Biaxial strain in the (001) plane and the effective hole mass of SiO2 (rutile)

This search determines the biaxial strain in the (001) plane that brings the effective hole mass of SiO2 (rutile) to 1.189 mₑ (tolerance 0.004 mₑ). Each run is a PBE calculation in SIESTA 5.4.2. Runs are available only at -3, -2, -1 and 0 %.

Run 1 at 0 %: 1.281 mₑ. With the first run at an end of the range and its result too high, the remaining candidates lie on one side. −2 % is run next and gives 1.206 mₑ.

The step helped but did not suffice. At −3 %, further along, the result is 1.191 mₑ. The value falls inside the tolerance, and the search ends here.